### The mean nearest-neighbour distance of TaSi (P6_3/mmc) as a function of pressure

At which pressure does the mean nearest-neighbour distance of TaSi (P6_3/mmc) come to 2.500 Å, within 0.001 Å? We answer this with calculations using optB88-vdW in SIESTA. Calculations were possible only at 0, 1.5, 3 and 4.5 GPa.

Our first run is at 0 GPa, and it comes out at 2.508 Å. The value so far is too high. Since pressure usually brings the atoms closer together, the next setting should lie on the side that corrects this, so we try 3 GPa, which gives 2.492 Å.

The straight line through the last two points meets the target at roughly 1.5 GPa. At 1.5 GPa, the closest available setting, the result is 2.500 Å. Since the result now agrees with the target within the tolerance, no further runs are needed.